Among 11 crystals of space group Cmmm, which one has a volume per atom of 9.153 Å³, within 0.300 Å³? I find out with r2SCAN calculations in the unnamed plane-wave code, one crystal at a time.

The mean atomic mass is known for all candidates. The table below shows it.

| candidate | mean atomic mass (u) |
|---|---|
| TaRu | 141.01 |
| TiCo2Mo | 65.42 |
| Mg2NiH4 | 15.90 |
| NbPO4 | 31.31 |
| Si2GeSnO8 | 31.29 |
| NbSbO4 | 46.44 |
| YIn3N4 | 61.17 |
| RhIrO4 | 59.85 |
| TaNb3S8 | 59.68 |
| NbW7 | 172.47 |
| NbAsO4 | 38.64 |

I choose the candidates using a trend from earlier results: among crystals of space group Cmmm, the volume per atom is mostly larger where the mean atomic mass is higher.

The first candidate is YIn3N4, and its volume per atom comes out as 13.121 Å³.

The result is above the target. I therefore choose Mg2NiH4, with a lower mean atomic mass of 15.90 u, and get 9.133 Å³.

That fits 9.153 Å³ within the tolerance, and the search ends after two runs.